In this example we want to find the biaxial strain in the (001) plane at which the density of Al2O3 (C2/m) comes to 3.850 g/cm³, within 0.010 g/cm³. We answer this with calculations using r2SCAN in the unnamed code. Only -4.5, -3, -1.5 and 0 % are available as settings for the runs, and any answer must be chosen from among them.

The first run is made at 0 % and gives a value of 3.617 g/cm³. With a value that is too low, we can use what physics tells us to pick the next setting. In this case stretching a crystal usually lowers its density, which points toward -1.5 %, and that setting gives 3.699 g/cm³. A linear estimate from the last two runs points to roughly -4.3 %. The nearest setting we can use is -4.5 %, which gives 3.844 g/cm³. This is close enough to 3.850 g/cm³ to count as a match, so no further runs are needed. In total we made three runs.